**A target minimum direct gap among crystals that contain tin**

Target: a minimum direct gap of 0.370 eV, within 0.060 eV, among 14 crystals that contain tin. Candidates were calculated one by one with r2SCAN+D3(BJ) in GPAW 26.7.0. All structures were relaxed with PBE+D3(BJ) before these calculations. The table lists the known mean atomic mass of every candidate.

| candidate | structure | mean atomic mass (u) |
|---|---|---|
| SnCl4 | P2/c | 52 |
| GeSnAs2 | P3m1 | 85 |
| ZnCd2SnO4 | Amm2 | 59 |
| Sn2SeS3 | P3m1 | 69 |
| CdSnO2 | P4mm | 66 |
| ZnSnSe2 | R3m | 86 |
| SnPbP2 | R3m | 97 |
| CdSnS2 | R3m | 74 |
| SnPbBr6 | R3 | 101 |
| SnS2 | P6_3mc | 61 |
| ZnSnO2 | P4mm | 54 |
| ZnSn3O4 | P4mm | 61 |
| GeSnSe2S2 | P2/m | 69 |
| GeSn3Se8 | P2/m | 88 |

Among earlier results for crystals that contain tin, those with a higher mean atomic mass mostly have a smaller minimum direct gap, which guides the choice here.

Starting with GeSnSe2S2, we obtain 0.562 eV.

Above the target, hence a higher mean atomic mass: CdSnS2, with 74 u, gives 0.786 eV.

With CdSnS2 the result drifted away from the target, against expectation from the mean atomic mass. So the mean atomic mass is not all that counts, and we went on. To bring the value down, we pick a crystal with a higher mean atomic mass, GeSnAs2 at 85 u. It gives 0.448 eV.

From the last two runs, a linear estimate points to a mean atomic mass of about 88 u. GeSn3Se8, with 88 u, is closest among the rest and yields 0.399 eV.

So this is the one, and the search is complete after four runs.